The question is at which biaxial strain in the (0001) plane the band gap of SiO2 (P3_121) reaches 5.97 eV, within 0.01 eV. I answered it with PBE+D3(BJ) calculations in GPAW. The structures were not relaxed with the method used here. That step was done with PBEsol. The runs are limited to -3, -2, -1 and 0 %.

Starting at -1 %, I got 5.92 eV.
That lies below the target. A second run at -2 % was needed to find the direction. It gives 5.97 eV.
This one is within the tolerance. The search is finished.